Calculations with AM05+U in VASP, made for one candidate at a time, are to find which of 8 crystals of two elements has a band gap of 5.31 eV, within 0.20 eV. Previous calculations provide the mean nearest-neighbour distance for all candidates.

<table>
<tr><th>candidate</th><th>mean nearest-neighbour distance (Å)</th></tr>
<tr><td>In2O3 (P-4m2)</td><td>2.1981</td></tr>
<tr><td>CuO (P4_2/mmc)</td><td>1.9104</td></tr>
<tr><td>TiO2 (P4_2/mnm)</td><td>1.9746</td></tr>
<tr><td>ZrO2 (P3_121)</td><td>1.9567</td></tr>
<tr><td>SiO2 (P3_121)</td><td>1.6195</td></tr>
<tr><td>SiO2 (P4_2/mnm)</td><td>1.7664</td></tr>
<tr><td>GeO2 (P4_2/mnm)</td><td>1.8982</td></tr>
<tr><td>SnO2 (P4_2/mnm)</td><td>2.0720</td></tr>
</table>

For crystals of two elements, previous results indicate that the band gap is mostly smaller where the mean nearest-neighbour distance is larger. The search uses this to select candidates.

The search starts with ZrO2, which gives 4.85 eV. To raise the value, a crystal with a smaller mean nearest-neighbour distance is needed. CuO, with 1.9104 Å, gives 0.00 eV. The result for CuO moved away from the target, against the rule of thumb, so the mean nearest-neighbour distance is not all that counts. The search goes on. To raise the value, a crystal with a smaller mean nearest-neighbour distance is needed. SiO2 (P3_121), with 1.6195 Å, gives 5.83 eV. To bring the value down, a crystal with a larger mean nearest-neighbour distance is needed. SiO2 (P4_2/mnm), with 1.7664 Å, gives 5.41 eV. The result agrees with 5.31 eV within the tolerance, which identifies this crystal as the one sought.